This report tracks a search for the biaxial strain in the (111) plane that brings the volume per atom of Ru (fcc) to 14.16 Å³ within 0.02 Å³, using MACE-MPA-0 in MACE 0.3.16. The available settings are limited to -1, -0.5, 0, +0.5 and +1 %.

The first result, at 0 %, is 14.04 Å³. The value so far is too low. Since stretching a crystal usually gives it more volume, the next run used +0.5 %, which gave 14.15 Å³. The target, 14.16 Å³, is met within tolerance. Search complete.